We want to find the biaxial strain in the (0001) plane at which TaNb4P5 (P-6m2) has an in-plane stress of 2.412 GPa, give or take 0.600 GPa. To find it, we run PET-MAD-S 1.6 calculations in UPET. The available settings are limited to -2, -1, +1 and +2 %.

Our first try is at -2 %, which gives -5.726 GPa. Our current value is too low, and more stretching needs more tensile stress. The search therefore moves to -1 %, which gives -2.790 GPa. From a straight line through the previous two runs, the estimate is about +0.8 %. The next run is at +1 %, as near to it as we can get, giving 2.743 GPa. The result falls within the tolerance, so the search is finished after three runs.